Among 11 crystals of three elements, I want one whose minimum direct gap is 2.026 eV, within 0.060 eV. I run HSE03 in VASP, one candidate after another. I relaxed all crystal structures with PBE+D3(BJ) before these calculations.

I already have the mean atomic mass for each candidate. It is listed here:

\begin{tabular}{lrr}
\hline
candidate & structure & mean atomic mass (u) \\
\hline
Al2TeSe & R3m & 65.1 \\
MoSeS & R3m & 69.0 \\
CdSnS3 & R-3 & 65.5 \\
In2TeSe & R3m & 109.1 \\
GeSn3Se8 & P-3m1 & 88.4 \\
BiSbTe3 & R3m & 142.7 \\
Ga2TeSe & R3m & 86.5 \\
W2SeS3 & Pmn2\_1 & 90.5 \\
SiSeS & P3m1 & 46.4 \\
ZnSn2O3 & P2\_1/m & 58.5 \\
CuAuBr2 & P-4m2 & 105.1 \\
\hline
\end{tabular}

I rely on a trend seen in earlier results for crystals of three elements: a higher mean atomic mass usually means a smaller minimum direct gap.

I start with CdSnS3. Its minimum direct gap comes out at 1.495 eV.

That is below the target. Next is SiSeS, with a lower mean atomic mass of 46.4 u. Result: 2.049 eV.

This is the crystal I was looking for.